To find a maximum zone-centre phonon frequency without LO shift of 244.4 cm⁻¹ within 8.0 cm⁻¹ among 8 crystals that contain ruthenium, the candidates are calculated one by one with PET-OMat-S in UPET. For each candidate, the mean nearest-neighbour distance is known from earlier calculations and is given below.

| candidate | mean nearest-neighbour distance (Å) |
|---|---|
| Ni7RuSi4 (C2/m) | 2.343 |
| Ru2SiGe (Pmn2_1) | 2.471 |
| Nb8Ru (I4/mmm) | 2.815 |
| TaRuPb2O6 (Fm-3m) | 2.174 |
| RuWSi (half-Heusler) | 2.523 |
| MnAl2Pt4Ru (R-3m) | 2.581 |
| Ru4Mo3 (R-3m) | 2.729 |
| CoNiRu6Si4 (Pm) | 2.421 |

For crystals that contain ruthenium, earlier results indicate that the mean nearest-neighbour distance and the maximum zone-centre phonon frequency without LO shift mostly move in opposite directions: a larger mean nearest-neighbour distance tends to accompany a smaller value of maximum zone-centre phonon frequency without LO shift. The choice of candidates follows this. The search starts with TaRuPb2O6, whose maximum zone-centre phonon frequency without LO shift comes out as 767.2 cm⁻¹. Too high a value calls for a larger mean nearest-neighbour distance, so Ru4Mo3 (2.729 Å) follows. It gives 219.6 cm⁻¹. Because the result is too low, MnAl2Pt4Ru is calculated next. Its mean nearest-neighbour distance of 2.581 Å is smaller, and it yields 293.1 cm⁻¹. After three runs, the search is closed without a result. The rule used to guide it, combined with the values found, requires a mean nearest-neighbour distance between 2.581 Å and 2.729 Å, and none of the candidates not yet tried lies in that range. Of the crystals computed, Ru4Mo3 came closest, with 219.6 cm⁻¹.